Calculations with PW91 in SIESTA were used to find which of 12 crystals that contain indium has a band gap of 1.710 eV, within 0.070 eV. We calculated one candidate at a time.

For each candidate, the formation energy has been calculated previously. The values are collected below.

| candidate | formation energy (eV/atom) |
|---|---|
| AlInB2N4 (P3m1) | −0.540 |
| YAl2InN4 (Cmmm) | −0.877 |
| InNiCuPd (F-43m) | −0.155 |
| GaInAg2S4 (Ama2) | −0.432 |
| Ga3In4As2P5 (R3m) | −0.290 |
| Mg2Ga3InO8 (R-3m) | −2.166 |
| Ga3In2N5 (R3m) | −0.334 |
| GaInN2 (P3m1) | −0.264 |
| MgGa3InCdO8 (R3m) | −1.933 |
| AlGaInP3 (P3m1) | −0.420 |
| Al4In2As5P (Cm) | −0.448 |
| Y2InN3 (P-3m1) | −1.308 |

Earlier results for crystals that contain indium show that those with a higher formation energy mostly have a smaller band gap. This trend guides the choice of candidates. The first candidate was Mg2Ga3InO8, with a band gap of 2.384 eV. Since the value was above the target, we chose a crystal with a higher formation energy. The choice was Y2InN3, at −1.308 eV/atom, which gave 1.313 eV. The value was too low. The next candidate, MgGa3InCdO8, has a lower formation energy of −1.933 eV/atom, and it gave 1.702 eV. It is therefore the crystal that was looked for. The search required three runs.